Finding the pressure that gives TiVGe2 (Pmmm) a chosen mean nearest-neighbour distance

For TiVGe2 (Pmmm), we look for the pressure that gives a mean nearest-neighbour distance of 2.5769 Å, to within 0.0010 Å. Each run is a PET-OMat-S calculation in UPET. We can carry out runs at 0, 1.5, 3, 4.5 and 6 GPa and at no other settings.

The first run, at 0 GPa, gives 2.5896 Å.

So far the value is too high. Physics gives a clear hint here: pressure usually brings the atoms closer together. Following that hint, we move to 1.5 GPa and obtain 2.5828 Å.

The last two points, joined by a straight line, reach the target at about 2.8 GPa. At 3 GPa, the nearest setting, the result is 2.5766 Å.

This result lies within the tolerance, which completes the search.